Exercise: at which share of La replaced by Lu does the lattice parameter a of La3YO6 (Pm) reach 5.8666 Å, within 0.0100 Å? We answer this with SevenNet-l3i5+D3(BJ) calculations in SevenNet 0.13.0. Consider only 0, 33.3, 66.7 and 100 %, since runs at any other setting are not possible here.

At 66.7 %, the calculation yields 5.8269 Å.

This is too low. One run does not show which direction raises the value, so a second run is made at 100 %. It gives 5.7365 Å.

The previous change went the wrong way. Going to the other side, at 33.3 %, gives 5.8695 Å.

The value is accepted. In total, three runs were made.